Finding the pressure that gives AgSbSe2 (P3m1) its wanted lattice parameter c

At which pressure does the lattice parameter c of AgSbSe2 (P3m1) reach 5.6499 Å, within 0.0300 Å? Calculations with PET-OMat-S+D3(BJ) in UPET answer this. The available runs use 0, 2, 4 and 6 GPa, and nothing lies in between.

The search begins at 0 GPa, which gives 6.1983 Å.

So far the value is too high. We know that pressure usually shortens the lattice parameters. This points to 2 GPa as the next setting, and it yields 5.9611 Å.

The last two runs, joined by a straight line, point to about 4.6 GPa. At 4 GPa, the nearest available setting, we find 5.6387 Å.

This lies within the tolerance, so the search stops after three runs.

The table lists each of these runs in turn, from first to last.

| pressure (GPa) | c (Å) |
|---|---|
| 0 | 6.1983 |
| 2 | 5.9611 |
| 4 | 5.6387 |